# Which pressure gives CrInFeCu (P4mm) the wanted lattice parameter a?

The aim is a lattice parameter a of 3.07 Å for CrInFeCu (P4mm), within 0.01 Å, by changing the pressure. Each setting was calculated with PBEsol, using VASP. Since the calculations can only be done at 0, 2, 4 and 8 GPa, the question really comes down to which of these settings gets closest.

I started at 0 GPa, which gives 3.12 Å. The current result is too high, and pressure usually shortens the lattice parameters. Putting those two together, the next setting to try was 2 GPa. It gave 3.10 Å. Drawing a straight line through the last two results puts the target at roughly 5.0 GPa. The closest setting I could use is 4 GPa, and it gives 3.09 Å. From the last two runs, a linear estimate gives about 8.0 GPa. Taking the nearest available setting, 8 GPa, the result is 3.07 Å. This is close enough to the target of 3.07 Å, and the search ends after four runs.